At which biaxial strain in the (001) plane does the strain normal to the plane of FeC2S2N2 (P-1) reach -0.6 %, give or take 0.1 %? Calculations with rVV10 in the unnamed plane-wave code can answer that. The possible settings are -1.6, -0.8, +0.8 and +1.6 %. Runs at other values are not an option.

We start at +1.6 % and get -0.9 %.

With the current value too low, we can use a simple physical fact. A crystal that is stretched in a plane usually gets thinner across it. Following this, the search moves to -0.8 % and obtains 0.7 %.

Drawing a straight line through the last two results puts the target near +1.15 %. We take +0.8 %, the closest setting on offer, and get -0.6 %.

This is close enough to the target of -0.6 %, and the search stops.